Using r2SCAN in VASP, we look for the share of S replaced by Se that brings the ionisation energy of SnS2 (single layer) to 7.11 eV, within 0.04 eV. We treat the settings as a discrete list: 0, 50, 75 and 100 %. A run at any value outside this list is not possible.

Our first setting is 100 %. It gives 6.37 eV. Our first choice is the setting at one end of the range, and the result is too low. Only one side is left to search. We continue with 50 %, which gives 6.50 eV. The last step goes the right way but not far enough, so we move on to 0 %. It gives 7.12 eV. We are now within the tolerance, so no further run is needed. The search takes three runs in total.